**Screening crystals that contain hafnium for a chosen transverse speed of sound**

This search covers 10 crystals that contain hafnium. The target is a transverse speed of sound of 2.49 km/s, within 0.05 km/s, and each candidate gets its own SevenNet-0+D3(BJ) run in SevenNet.

Earlier calculations provide the following values of mean nearest-neighbour distance for the candidates.

| candidate | structure | mean nearest-neighbour distance (Å) |
|---|---|---|
| BaHfS3 | cubic perovskite | 2.6882 |
| HfTiSe4 | P2_1 | 2.5894 |
| Hf2SiSnO8 | I-4m2 | 1.8451 |
| SrHfTaNbO8 | Cm | 1.9782 |
| NaHf2BiO6 | P4/mmm | 2.1980 |
| Mg4Hf2SiSnN8 | P1 | 1.9644 |
| Zr3HfO8 | C2/c | 2.0761 |
| KLaHf2O6 | Pmm2 | 2.1902 |
| HfNbO4 | C2/m | 1.9770 |
| ZrHf3Se8 | P-42m | 2.6891 |

For crystals that contain hafnium, those with a larger mean nearest-neighbour distance mostly have a lower transverse speed of sound. We use this to choose the next candidate. For SrHfTaNbO8, the first candidate, the transverse speed of sound is 2.17 km/s. That falls short. A smaller mean nearest-neighbour distance should help, so we take Hf2SiSnO8 with 1.8451 Å. It yields 2.99 km/s. Fitting a straight line to the last two results points to about 1.9263 Å in mean nearest-neighbour distance. Among those left, Mg4Hf2SiSnN8 is nearest with 1.9644 Å. Its result is 3.16 km/s. Against the rule of thumb, Mg4Hf2SiSnN8 moves away from the target. The mean nearest-neighbour distance is not all that matters. Since the result is too high, the next candidate has a larger mean nearest-neighbour distance: HfNbO4, at 1.9770 Å, giving 2.46 km/s. That matches 2.49 km/s. The search ends after four runs.